Using PySCF with PBEsol0, candidates from 8 crystals of space group P-4m2 are calculated one by one until one has a minimum direct gap of 1.5 eV within 0.1 eV. Geometries come from an earlier relaxation with PBE.

Each candidate's mean atomic mass is known in advance and listed below.

```
candidate  mean atomic mass (u)
AlBSb2                    70.33
Ga2AsP                    61.34
Al2AsP                    39.96
LaTaO4                    63.98
ScTaO4                    48.32
In2AsP                    83.88
InAlSb2                   96.33
GaAlSb2                   85.06
```

Earlier results for crystals of space group P-4m2 show that those with a higher mean atomic mass mostly have a smaller minimum direct gap. This guides the choice. For ScTaO4, the first candidate, the minimum direct gap is 5.0 eV. Too high. Turning to a higher mean atomic mass, the next candidate is GaAlSb2 (85.06 u), which gives 1.5 eV. This crystal is the one sought, matching 1.5 eV. The search ends after two runs.